## Finding the share of C replaced by S for a target lattice parameter b in TiTa3C4 (C2/m)

The goal is a lattice parameter b of 3.1212 Å for TiTa3C4 (C2/m), within 0.0040 Å. The setting varied is the share of C replaced by S. Calculations use PBEsol in VASP. Runs are possible only at the following settings: 0, 6.25, 12.5 and 25 %.

Run one uses 6.25 %. It yields 3.1530 Å. The value is too high. One run is not enough to know which way to go. A second run at 12.5 % provides this. It gives 3.1827 Å. The search reverses direction. The next run uses 0 %. It yields 3.1207 Å. The target of 3.1212 Å is reached within the tolerance. The search stops after three runs.